At which biaxial strain in its plane does the minimum direct gap of AlCl3 (single layer) come to 5.342 eV, within 0.008 eV? I settle this with PBE calculations in FLEUR MaX-R8.1. My calculations are restricted to the settings 0, +1, +2 and +3 %, so I cannot evaluate any value in between.

I start at 0 %. The result is 5.505 eV. The first run, at the extreme end of the available settings, gave a result that was too high, so only the settings on one side of it remain. I continue with +1 %, which gives 5.495 eV. The value moved toward the target without reaching it, so I continue to +3 %. It gives 5.340 eV. This is close enough to 5.342 eV, so no further run is needed.